I am searching for the pressure that brings the lattice parameter c of FeAs2 (Pnnm) to 2.7223 Å, within 0.0060 Å. Each run is a PBEsol calculation in VASP. For this, I am restricted to runs at 0, 5, 10 and 20 GPa.

Starting at 0 GPa, I get 2.8420 Å. Result is too high. From physics, pressure usually shortens the lattice parameters. Next I ran 5 GPa, and it gave 2.8059 Å. The last two runs, joined by a straight line, point to about 16.6 GPa. The closest I can take is 20 GPa, which gives 2.7223 Å. Close enough to 2.7223 Å. Search done.